Calculations with LDA in SIESTA 5.4.2 were made to find at which biaxial strain in the (001) plane the mean nearest-neighbour distance of TiO2 (Pbca) would come to 1.867 Å, with a tolerance of 0.001 Å. Calculations could be performed at -1.2, 0, +1.2 and +2.4 %, and at these settings alone.

Starting at +2.4 %, the calculation gave 1.886 Å.

The value obtained so far was too high. Since stretching a crystal usually moves its atoms apart, the next run used +1.2 %, which gave 1.876 Å.

The last two runs, joined by a straight line, pointed to about +0.1 %. The next run was therefore made at 0 %, the nearest setting available, and gave 1.867 Å.

Since the value was within the tolerance, the search concluded, having required three runs in all.